Aim: to find the share of Ti replaced by Zr at which the density of TiB2 (P6/mmm) reaches 4.6 g/cm³, within 0.1 g/cm³. Method: PBEsol calculations in Quantum ESPRESSO. The protocol allows calculations at 0, 33.3, 66.7 and 100 % and at no intermediate or further settings.

First setting: 100 %. Result: 6.2 g/cm³. The first run used an end setting of the range and its result was too high, so only settings on one side remain. The next is 66.7 %, which gives 5.7 g/cm³. Not far enough yet. The next setting, 0 %, lies further in the same direction and returns 4.6 g/cm³. With this result inside the tolerance, the search is concluded.